To find out at which biaxial strain in the (001) plane the density of TiSi2 (Fddd) equals 3.996 g/cm³ to within 0.005 g/cm³, a series of PBE calculations was run in VASP. Only the settings 0, +0.5, +1 and +1.5 % were available for the runs.

At 0 %, the first calculation gives 4.065 g/cm³. Physics gives a clear hint here: stretching a crystal usually lowers its density. With the value too high, the next setting to try was +1 %, and it produced 3.994 g/cm³. That is within the tolerance, so this run concluded the search. From interpolation between the runs, the setting that gives exactly 3.996 g/cm³ is about +0.972 %.